Take 8 crystals of space group C2. We look for a band gap of 1.90 eV, with a tolerance of 0.20 eV. We calculate one crystal after another with PBEsol in GPAW. From earlier calculations, we already know the mean nearest-neighbour distance of each candidate. Here they are.

```
candidate,mean nearest-neighbour distance (Å)
Ti2Si3Ge,2.549
GePb2O6,1.943
SiCO4,1.410
Zn4Si3GeAs8,2.372
V4Pd5Pt3,2.654
TiTa2Si3Ge3,2.604
Ti2GeO6,1.780
HfSi3O8,1.657
```

Earlier results give us a hint for crystals of space group C2. Those with a larger mean nearest-neighbour distance mostly have a smaller band gap. We let this guide the choice. The first candidate is GePb2O6. Its band gap comes out at 0.35 eV. The value is below the target. Next comes a crystal with a smaller mean nearest-neighbour distance: HfSi3O8, at 1.657 Å. Its result is 5.20 eV. Fit a line through the two latest results. It suggests a mean nearest-neighbour distance of roughly 1.852 Å. Among the rest, Ti2GeO6 is closest with 1.780 Å. That gives 3.75 eV. Let me write down the range: 1.780 Å to 1.943 Å. That is where the mean nearest-neighbour distance of the crystal we want should fall, given the rule and the results so far. Next to it go the untried candidates. None of them fits inside the range. The search closes after three runs, with GePb2O6 nearest at 0.35 eV.